**A crystal with a target minimum direct gap among films that contain antimony**

This section asks which of 11 films that contain antimony reaches a minimum direct gap of 1.2 eV, to within 0.1 eV. Candidates are calculated one by one with PBE in Quantum ESPRESSO 7.5.

The mean nearest-neighbour distance of each candidate is known from earlier calculations. The following table lists these values.

```
candidate         crystal structure    film  mean nearest-neighbour distance (Å)
BiSb(010)                    P2_1/m  11.2 Å                               2.9142
GaAgSbCl(11-20)                 R3m   6.5 Å                               2.5180
PbSb2O6(11-20)                P-31m   5.4 Å                               1.9913
Ga5BiSb4(11-20)                 R3m   8.9 Å                               2.6926
AlInSbAs(11-20)                 R3m   8.8 Å                               2.5699
CdSiSbN(11-20)                 P3m1   5.9 Å                               2.0344
LaSbSe2O(100)                P4/nmm   4.1 Å                               2.4683
GaIn2SbP2(11-20)               P3m1   4.3 Å                               2.4836
In2SbP(11-20)                  P3m1   8.9 Å                               2.6274
PbSbBrO2(100)                  I4mm   7.9 Å                               2.3420
Al5SbAs3P(010)                 Imm2   4.1 Å                               2.4134
```

For films that contain antimony, earlier results link mean nearest-neighbour distance and minimum direct gap. Those with a larger mean nearest-neighbour distance mostly have a smaller minimum direct gap. This relation guides the choice. The first candidate, GaIn2SbP2(11-20), gives 1.7 eV. Since the result lies above the target, a crystal with a larger mean nearest-neighbour distance is taken next: Ga5BiSb4(11-20), at 2.6926 Å, which gives 0.6 eV. Line through the last two results: mean nearest-neighbour distance ≈ 2.5786 Å. Nearest candidate left is AlInSbAs(11-20) at 2.5699 Å. It gives 0.9 eV. A result that is too low calls for a smaller mean nearest-neighbour distance. The candidate GaAgSbCl(11-20) has 2.5180 Å. It yields 1.2 eV. The result meets the target of 1.2 eV within the tolerance. This crystal is the one sought, and the search ends after four runs.